### Finding the pressure that gives ZrGeO4 (I4_1/a) a wanted lattice parameter a

We look for the pressure that brings the lattice parameter a of ZrGeO4 (I4_1/a) to 4.782 Å, allowing a deviation of 0.004 Å. The runs are PET-OMAD-S calculations carried out in UPET. Here the available settings are 0, 5, 10 and 15 GPa, and results exist for no others.

The search opens with a run at 0 GPa, which gives 4.866 Å. The result up to now is too high. It is known that pressure usually shortens the lattice parameters, so the setting should be changed in that sense, and we therefore try 10 GPa, obtaining 4.809 Å. Drawing a straight line through the last two results, we expect the target near 14.7 GPa. We therefore run at 15 GPa, the closest available setting, and obtain 4.783 Å. The result agrees with 4.782 Å to within the tolerance, and no further runs are needed.